### Searching among crystals that contain hafnium for a crystal with a chosen Debye temperature

The aim is to find which of 12 crystals that contain hafnium has a Debye temperature of 588.8 K, within 20.0 K, calculating one candidate at a time with rev-vdW-DF2 in CP2K.

Listed here is volume per atom for the candidates, as found in earlier calculations.

| candidate | structure | volume per atom (Å³) |
|---|---|---|
| HfOs | CsCl type | 16.89 |
| HfSe2 | Pa-3 | 23.88 |
| CaHfAs2 | R-3m | 22.80 |
| HfTaC2 | P4/mmm | 11.57 |
| HfNbC2 | P4/mmm | 11.80 |
| HfNbCN | P4/mmm | 11.50 |
| HfTiN2 | P4/mmm | 10.63 |
| SrHfN2 | R-3m | 14.28 |
| SrHfO3 | cubic perovskite | 13.88 |
| HfRu | CsCl type | 16.86 |
| HfSnTe2S2 | Imma | 28.12 |
| HfTaGe2 | P4/mmm | 19.04 |

Guiding the choice is a rule from earlier results for crystals that contain hafnium: as volume per atom rises, Debye temperature mostly falls.

The search begins with HfRu, which gives 352.1 K.

Since the result is too low, HfTiN2 is chosen next for its smaller volume per atom of 10.63 Å³, and it gives 632.9 K.

Joining the last two results by a straight line gives a volume per atom of about 11.61 Å³. HfTaC2, with 11.57 Å³, is nearest among those left and yields 581.7 K.

Here the result is within the tolerance around the target 588.8 K, so this is the crystal sought.